I want to find which of 13 crystals of the Cu3Au type has a Young's modulus of 46.7 GPa, within 9.0 GPa. I calculate the Young's modulus one candidate at a time with PET-OMat-S in UPET.

The mean nearest-neighbour distance of each candidate is known from earlier calculations:

```
candidate,mean nearest-neighbour distance (Å)
MnCo3,2.44
Pt3Pb,2.92
Th3Na,3.57
Ti3Sn,2.94
CoAu3,2.86
TiPt3,2.79
ZrAl3,2.91
InFe3,2.70
ScPd3,2.83
ScIn3,3.22
CoCu3,2.54
Co3Ni,2.48
FeAu3,2.88
```

Earlier results for crystals of the Cu3Au type show that those with a larger mean nearest-neighbour distance mostly have a lower Young's modulus. I use this to guide the choice.

1. My first calculation is for CoAu3. The result is 58.5 GPa.
2. Too high, so I move to a larger mean nearest-neighbour distance and pick ZrAl3 (2.91 Å). The result is 158.4 GPa.
3. With ZrAl3 the value went the wrong way, contrary to the rule of thumb. The mean nearest-neighbour distance alone does not decide it, and I go on. To bring the value down I go to a larger mean nearest-neighbour distance: ScIn3 at 3.22 Å gives 47.9 GPa.

I stopped here, since this crystal fits the target of 46.7 GPa.